For La2ScAlO6 (P4/mmm), the pressure is varied until the lattice parameter a is within 0.001 Å of 3.898 Å. The runs use PBEsol in VASP 6.6.1. Results can be obtained for 0, 1.5, 3 and 4.5 GPa, and for no setting in between or beyond.

At 0 GPa, the first calculation gives 3.928 Å. So far the result is too high. It is known that pressure usually shortens the lattice parameters. This points to 1.5 GPa as the next setting, and it gives 3.918 Å. A linear estimate based on the last two runs gives roughly 4.5 GPa. The next run uses 4.5 GPa, nearest to that, and yields 3.898 Å. With this result the target of 3.898 Å is met within the tolerance, after three runs in total.